We seek the biaxial strain in the (0001) plane at which Zn3Cd5Se7S (R3m) attains a density of 5.620 g/cm³, within 0.010 g/cm³, using PBEsol calculations in Quantum ESPRESSO 7.5. Calculations are, however, available only at -3.6, -2.4, -1.2 and 0 %, so the answer must be drawn from these settings alone.

At 0 %, the calculation yields 5.465 g/cm³. It is known that stretching a crystal usually lowers its density. As the result obtained so far is too low, the search moves accordingly to -1.2 %, where the value is 5.543 g/cm³. Drawing a straight line through the two most recent results, one expects the target at roughly -2.4 %. At -2.4 %, the nearest available setting, the value is 5.625 g/cm³. With the target met to within the tolerance, nothing further is required.